Searching among crystals that contain platinum for a target density of states near the Fermi level

The search covers 11 crystals that contain platinum, looking for a density of states near the Fermi level of 0.732 states/eV per atom within 0.040 states/eV per atom. I calculated the density of states near the Fermi level for one candidate at a time, with LDA in GPAW 26.7.0.

For each candidate, the mean atomic mass is already known, as listed below.

```
candidate           mean atomic mass (u)
CoPt (P4/mmm)                     127.01
PdPtSi2 (Pmn2_1)                   89.42
HfPtSe4 (P-3m1)                   114.91
CaPt2P2 (I4/mmm)                   98.44
NiPtSi2 (Pmn2_1)                   77.49
LuPt3 (Cu3Au type)                190.05
Ag3Pt (Cu3Au type)                129.67
CeInPt (P-62m)                    150.01
Zr2NiPtSi4 (Pm)                    68.57
AlPt (CsCl type)                  111.03
PtMo (Pmma)                       145.52
```

The choice is guided by earlier results for crystals that contain platinum: in those, a higher mean atomic mass mostly came with a higher density of states near the Fermi level.

The first candidate is NiPtSi2, and its density of states near the Fermi level comes out at 0.264 states/eV per atom.

The result is below the target. I therefore moved to a crystal with a higher mean atomic mass, namely HfPtSe4 (114.91 u), which gives 0.158 states/eV per atom.

The rule of thumb did not hold for HfPtSe4, whose value moved away from the target. The mean atomic mass is only part of the picture, and the search goes on. Since the value falls short, the next candidate is PtMo, whose mean atomic mass of 145.52 u is higher. The result is 0.740 states/eV per atom.

This is close enough to the target of 0.732 states/eV per atom, so the search ends here, after three runs.